To find which of 8 films that contain gallium has an ionisation energy of 5.34 eV within 0.07 eV, I calculated the ionisation energy for one candidate at a time with RPBE+D3 in GPAW. The crystal structures were relaxed beforehand with PBE, not with the method used for these values.

Here are the band gaps of the candidates, taken from calculations done before:

| candidate | crystal structure | film | band gap (eV) |
|---|---|---|---|
| AlGa3O6(100) | – | 12 Å, Al at the surface | 2.453 |
| Al2GaAs2P(100) | Imm2 | 8.0 Å | 1.288 |
| Ga2O3(100) | – | 12 Å, Ga at the surface | 2.083 |
| Ga5Sb2As2P(100) | Imm2 | 8.3 Å | 1.036 |
| Al2GaAsP2(010) | Imm2 | 5.9 Å | 0.412 |
| Ga3InO6(100) | – | 12 Å, In at the surface | 2.103 |
| GaInAsN(11-20) | P3m1 | 5.6 Å | 0.279 |
| AlGaInP3(11-20) | P3m1 | 4.0 Å | 2.108 |

What helps in picking candidates is that, for films that contain gallium, earlier results mostly pair a larger band gap with a higher ionisation energy.

First up is GaInAsN(11-20), with an ionisation energy of 4.61 eV.

Too low. A larger band gap should help, so Al2GaAs2P(100) is next, with a band gap of 1.288 eV, and it gives 5.32 eV.

So this crystal is the one, found after two runs.